# Search for the pressure that gives InAgO2 (R-3m) the wanted elastic constant C13

At which pressure does the elastic constant C13 of InAgO2 (R-3m) reach 157 GPa, within 3 GPa? This was determined with PBEsol calculations in Quantum ESPRESSO. At 0, 4, 8 and 16 GPa, and at no other setting, runs could be performed.

The search begins at 0 GPa, where the result is 90 GPa. The first run was made at one end of the available range, and its result was too low. Only settings on one side of it therefore remain, and the next run uses 8 GPa, which gives 125 GPa. A straight line through the last two runs reaches the target at about 15.3 GPa. The nearest available setting is 16 GPa, which gives 158 GPa. This lies within the tolerance, so the search ends here.